We want the biaxial strain in its plane at which the minimum direct gap of GaSe (single layer) reaches 3.5 eV, within 0.1 eV, and we find it with PBE0@PBE calculations in GPAW. The geometry comes from another method: we relax each crystal structure with PBEsol before computing anything else. The runs are limited to -0.8, 0, +0.8 and +1.6 %, and nothing in between.

At -0.8 %, our first calculation gives 4.0 eV. Starting at an end of the range, we get a value that is too high. That leaves one direction to search in. +0.8 % comes next and gives 3.5 eV. We now hit 3.5 eV within the tolerance, which finishes the search after two runs.